The strain along [110] under uniaxial stress needed for a target volume per atom in LaGa3Cu (I4mm)

The question for this entry: at which strain along [110] under uniaxial stress does the volume per atom of LaGa3Cu (I4mm) reach 19.264 Å³, within 0.010 Å³? We answer it with r2SCAN calculations in VASP 6.6.1. Only -1, 0, +1 and +2 % are available as settings for a run.

At 0 % the result is 19.065 Å³. The current result is too low. It helps to recall that stretching a crystal usually gives it more volume. Following that, we moved to +1 %, with a result of 19.162 Å³.

The linear estimate from the two latest results is about +2.1 %. At +2 %, the nearest available setting, the result is 19.260 Å³. This is within the tolerance, and the search is complete after three runs.